This section determines the biaxial strain in the (001) plane that brings the minimum direct gap of B2SbAs (P-4m2) to 0.811 eV within 0.020 eV. The calculations use PBE+D4 in VASP. Our calculations admit no settings other than 0, +1.2, +2.4 and +3.6 %.

We begin at 0 % and obtain 0.874 eV. An extreme setting starts the search, and its result exceeds the target. This leaves candidates on one side only. Among them, +1.2 % comes next and gives 0.820 eV. With this value inside the tolerance, the search stops. It takes two runs in all.